# Tuning the minimum direct gap of GeSn3O4 (C2/m) by pressure

At which pressure does the minimum direct gap of GeSn3O4 (C2/m) come to 1.738 eV, within 0.010 eV? We answer this with calculations using rev-vdW-DF2 in Quantum ESPRESSO. Runs are possible only at 0, 1.5, 3, 4.5 and 6 GPa, and the search therefore stays within this set.

The first run, at 0 GPa, gives 1.966 eV. With the first setting at the edge of the range and its value too high, the search has only one direction to go. It proceeds to 1.5 GPa, which gives 1.903 eV. Drawing a straight line through the last two results, we expect the target at about 5.4 GPa. The run at 6 GPa, the nearest setting, yields 1.687 eV. A linear estimate from the last two runs places the target near 4.9 GPa. We run at 4.5 GPa, the closest setting available, and obtain 1.743 eV. That meets the tolerance, so no further run is needed.

Below we list the runs described so far, one row per run, in order of execution.

```
pressure (GPa),minimum direct gap (eV)
0,1.966
1.5,1.903
6,1.687
4.5,1.743
```